We ask at which thickness of a hydrogen-capped film with (11-20) faces the ionisation energy of SiC (wurtzite) reaches 5.17 eV, within 0.02 eV, and answer with PBE+D3 calculations in GPAW. The structures come from a prior relaxation with PBEsol. Runs are available at 4.6, 6.2, 7.7 and 9.2 Å and at no other setting.

The search begins at 6.2 Å, which gives 5.30 eV. Since the value exceeds the target and one run gives no direction, we add a run at 4.6 Å. It returns 5.50 eV. Since the result moves away from the target, we turn to the other side and run at 7.7 Å, which gives 5.17 eV. With this the search reaches 5.17 eV within the tolerance and stops.